This section follows a search for the strain along [001] under uniaxial stress that gives Pt3IrSi4 (Pm) a density of 12.78 g/cm³, within 0.01 g/cm³, the density being calculated with PBEsol in Quantum ESPRESSO. It should be kept in mind that the available settings are restricted to -3, -2, -1 and 0 %, and no calculation can be performed between or beyond them.

The first run, at 0 %, gives 12.65 g/cm³.
It is known that stretching a crystal usually lowers its density. With the current value too low, this fixes the side on which the search must continue, and the run with -2 % returned 12.73 g/cm³.
Taking the last two results as lying on a straight line gives an estimate of about -3.2 % for the target. The closest setting available is -3 %, where the calculation gives 12.77 g/cm³.
With this value inside the tolerance, the search comes to an end.